## The minimum direct gap across crystals that contain arsenic and the search for a target value

Among 10 crystals that contain arsenic, we look for a minimum direct gap of 1.014 eV, within 0.060 eV, and run PBEsol in VASP on one candidate at a time. Earlier calculations give the volume per atom of each candidate, as the table lists.

| candidate | volume per atom (Å³) |
|---|---|
| Sc2AsN (Cm) | 18.91 |
| OsAs2 (Pnnm) | 16.87 |
| Li2TaAsO6 (R-3) | 9.64 |
| AlGaInAs3 (P3m1) | 24.58 |
| Li16Ta2As8O (R-3) | 17.06 |
| Al3SbAsP (Cm) | 23.96 |
| Rb2Li2AsBr (R3m) | 36.59 |
| Al3GaSbAs3 (Ima2) | 24.39 |
| NaMgAs (P4/nmm) | 22.72 |
| Al2Ga2Sb3As (Pm) | 27.43 |

The choice follows a trend in earlier results for crystals that contain arsenic: a larger volume per atom usually comes with a smaller minimum direct gap.

The search starts with Sc2AsN and yields 1.081 eV.

Too high. The next candidate, NaMgAs, has a larger volume per atom (22.72 Å³) and yields 1.010 eV.

This crystal meets 1.014 eV, and the search concludes.